The question is which of 11 crystals that contain molybdenum reaches a longitudinal speed of sound of 8.05 km/s, with a tolerance of 0.10 km/s. HSE06 calculations in the unnamed code test one candidate at a time.

Known for all candidates is the mean atomic mass, listed here:

| candidate | mean atomic mass (u) |
|---|---|
| TaMo3N4 (P-3m1) | 65.6 |
| CrMoP2 (P-6m2) | 52.5 |
| MoP2 (Cmc2_1) | 52.6 |
| VMoSi4 (C2/m) | 43.2 |
| TaWMo2N4 (Amm2) | 76.6 |
| TiNbMo2 (F-43m) | 83.2 |
| Pt4Mo (I4/m) | 175.3 |
| VMo3N4 (P-3m1) | 49.4 |
| InMo3 (P4/mmm) | 100.7 |
| NbMoSi4 (C2/m) | 50.2 |
| NbMo3 (Immm) | 95.2 |

For crystals that contain molybdenum, earlier results show that the longitudinal speed of sound is mostly lower when the mean atomic mass is higher, so the next candidate is chosen with that in mind. The first calculation, for TiNbMo2, gives 5.71 km/s. Too low, so the search moves to a lower mean atomic mass. VMo3N4, at 49.4 u, gives 9.18 km/s. A linear estimate puts the target near a mean atomic mass of 60.4 u, so TaMo3N4, the nearest remaining at 65.6 u, comes next. The result is 8.11 km/s. This crystal meets the target within the tolerance, which ends the search.